The mean nearest-neighbour distance of In4Ni3Ag (Im-3m) should reach 2.740 Å, within 0.001 Å. The shear strain between [001] and [110] needed for this is found by PET-OMAD-S calculations in UPET 0.3.1. Results can be obtained for 0, +0.75, +1.5 and +2.25 %, but not for intermediate or other settings.

The run at 0 % comes first and gives 2.750 Å. With the value of the first run too high at the extreme setting, the search can proceed in one direction only. It continues with +1.5 %, giving 2.731 Å.

A straight line through the two latest results meets the target near +0.79 %, so +0.75 % is run next. It gives 2.740 Å. With the target of 2.740 Å met within tolerance, no further run is needed. The search took three runs.

The table lists every run above in the order carried out.

| strain (%) | mean nearest-neighbour distance (Å) |
|---|---|
| 0 | 2.750 |
| 1.5 | 2.731 |
| 0.75 | 2.740 |